You vary the thickness of a film with (10-10) faces for CdTe (wurtzite) until its mean nearest-neighbour distance comes to 2.768 Å within 0.001 Å. The calculations run in GPAW with PBEsol. Only the settings 4, 7.9, 11.9 and 15.9 Å are available for runs.

At 7.9 Å, the first calculation yields 2.739 Å. The value is below the target. A single run gives no direction, so you try 15.9 Å next and get 2.768 Å. This lies within the tolerance, so the search stops.